For Al2Cu (I4/mcm), the product of resistivity and mean free path is to be brought to 7.27 ×10⁻¹⁶ Ω m² within 0.01 ×10⁻¹⁶ Ω m² by choosing the biaxial strain in the (110) plane. Runs use PBEsol in the unnamed code. Calculations are limited to 0, +1, +2 and +3 %.

First run at 0 %: the result is 7.69 ×10⁻¹⁶ Ω m². +1 % comes next and gives 7.44 ×10⁻¹⁶ Ω m². The opening run, made at the end of the range, came out too high, which left only one direction to search. The last two runs, joined by a straight line, point to about +1.7 %. The run is made at +2 %, the nearest setting, and gives 7.27 ×10⁻¹⁶ Ω m². That meets the target of 7.27 ×10⁻¹⁶ Ω m² within the tolerance, so no further runs are needed.

For reference, the runs above in the order they were made.

| strain (%) | resistivity × mean free path (×10⁻¹⁶ Ω m²) |
|---|---|
| 0 | 7.69 |
| 1 | 7.44 |
| 2 | 7.27 |